Which of 10 crystals that contain palladium has a maximum zone-centre phonon frequency without LO shift of 151.7 cm⁻¹, within 7.0 cm⁻¹? We calculate the maximum zone-centre phonon frequency without LO shift one candidate at a time with PBEsol in the unnamed code. The table below lists the volume per atom for each candidate, taken from earlier calculations.

| candidate | volume per atom (Å³) |
|---|---|
| NiPd2IrGe2 (P4/nmm) | 14.392 |
| InAu2PdSb (P3m1) | 21.165 |
| Sc2Al3Pd3 (P-4m2) | 16.129 |
| Pd3PtSi8 (Pm-3m) | 15.880 |
| PdRuGe (half-Heusler) | 15.612 |
| InCuAuPd (P3m1) | 18.492 |
| PdPtSi (half-Heusler) | 15.148 |
| V3Pd2 (I4/mmm) | 13.598 |
| Ag2AuPd (P-6m2) | 16.179 |
| TaPdSi (P-62m) | 14.794 |

We choose candidates with one rule in mind: in earlier results for crystals that contain palladium, those with a larger volume per atom mostly had a lower maximum zone-centre phonon frequency without LO shift.

For Sc2Al3Pd3, the first crystal calculated, the maximum zone-centre phonon frequency without LO shift is 355.9 cm⁻¹. That result is too high, so a crystal with a larger volume per atom comes next: InAu2PdSb, whose volume per atom is 21.165 Å³. It gives 152.3 cm⁻¹. The search is complete: InAu2PdSb gives 152.3 cm⁻¹, found in two runs.